# Adjusting biaxial strain in the (001) plane to reach a target density for Al3In2As4P (Imm2)

Calculations with PBEsol in Quantum ESPRESSO are used to find the biaxial strain in the (001) plane that gives Al3In2As4P (Imm2) a density of 4.31 g/cm³, with a tolerance of 0.01 g/cm³. Runs are available at 0, +1, +2 and +3 % and at no intermediate or further settings.

A first run at 0 % results in 4.38 g/cm³. Because stretching a crystal usually lowers its density, a value that is too high indicates which side to search. The next setting was +2 %, and the result was 4.31 g/cm³. This meets the target within the tolerance. The search stops here, with two runs made in total.